**Finding a crystal with a specified maximum zone-centre phonon frequency without LO shift among crystals of space group Cm that contain germanium**

A maximum zone-centre phonon frequency without LO shift of 502 cm⁻¹, with a tolerance of 9 cm⁻¹, is to be found among 9 crystals of space group Cm that contain germanium. Each candidate is calculated separately with PBEsol in GPAW.

Earlier calculations provide volume per atom for all candidates, as summarised below.

| candidate | volume per atom (Å³) |
|---|---|
| Au2GeSe3 | 24.1 |
| SiGe3Sn2 | 26.0 |
| Ge5Te4S | 24.7 |
| GeSnTeSe | 26.2 |
| Ge4TeSeS2 | 21.7 |
| SiGe11 | 22.7 |
| Si7Ge | 20.4 |
| Ge3Te2S | 23.7 |
| Si2Ge3Sn | 23.6 |

Earlier results for crystals of space group Cm that contain germanium indicate that those with a larger volume per atom mostly have a lower maximum zone-centre phonon frequency without LO shift, and the choice was guided by this.

The search begins with Ge5Te4S. Its maximum zone-centre phonon frequency without LO shift comes out as 231 cm⁻¹. Too low a value is obtained, so the search moves to a smaller volume per atom. Si7Ge, at 20.4 Å³, gives 501 cm⁻¹. This crystal is thus the one that was sought, found after two runs.